For FeTe2 (Pnnm), the share of Te replaced by S is sought at which the formation energy comes to -0.3857 eV/atom, with a tolerance of 0.0200 eV/atom. The runs are PBEsol calculations performed in VASP 6.6.1. Runs can be performed at 0, 25, 50, 75 and 100 % and at no other settings.

The initial run is made at 75 % and yields -0.4946 eV/atom. This is below the target. To establish which way the value changes, a second run is made at 50 %, with the result -0.3987 eV/atom. This value meets the target of -0.3857 eV/atom within the tolerance, and no further run is needed.